The task here is to pick out, from 10 films that contain tin, one with a surface energy of 0.38 J/m² to within 0.05 J/m². The surface energy is calculated one crystal after another, using PBE in VASP.

Earlier calculations give the mean nearest-neighbour distance of every candidate, listed below.

```
candidate,crystal structure,film,mean nearest-neighbour distance (Å)
Mg3SnPb2Se6(010),C2/m,18.5 Å,2.766
AuSn4(001),Ccce,13.1 Å,2.838
Li2Au3Sn(010),C2/m,8.4 Å,2.759
SnPbTeS(11-20),R3m,8.8 Å,2.768
ZrSnSe4(110),Imma,5.4 Å,2.561
HfSnO4(100),Cmmm,3.4 Å,2.055
SnS(110),rock salt,8.1 Å,2.663
Ni3Sn(0001),P6_3/mmc,10.6 Å,2.553
Sn4P3(10-11),R-3m,10.4 Å,2.665
ZnNiSn2(10-10),P-3m1,14.7 Å,2.577
```

For films that contain tin, previous results show the surface energy is mostly lower where the mean nearest-neighbour distance is larger. We use this to pick the next candidate.

The first run is for ZnNiSn2(10-10): 0.74 J/m². The result is above the target, so the next candidate should have a larger mean nearest-neighbour distance. Mg3SnPb2Se6(010) has 2.766 Å and comes out at 0.40 J/m². This result fits, so this crystal is the answer and the search ends.